Which of the crystals of space group Pmn2_1 that contain oxygen has the wanted density

The target is a density of 9.9 g/cm³, with a tolerance of 0.1 g/cm³. The candidates are 9 crystals of space group Pmn2_1 that contain oxygen. The density comes from PET-OMat-S calculations in UPET 0.3.1, one crystal at a time.

Each candidate is listed below with its mean atomic mass, which is already known.

| candidate | mean atomic mass (u) |
|---|---|
| GaHO2 | 25.7 |
| SiGeO4 | 27.5 |
| ZnCdO2 | 52.4 |
| TiWO5 | 44.5 |
| MgCoO2 | 28.8 |
| AlHO2 | 15.0 |
| TaTeO | 108.2 |
| NbTeO | 78.8 |
| InHO2 | 37.0 |

Within crystals of space group Pmn2_1 that contain oxygen, the density is mostly higher where the mean atomic mass is higher. Earlier results show this trend. It guides which candidate comes next. First candidate: MgCoO2, with a density of 3.9 g/cm³. The value falls short. Moving to a higher mean atomic mass, the next candidate is TaTeO (108.2 u). It gives 9.9 g/cm³. This crystal is the match. The search took two runs.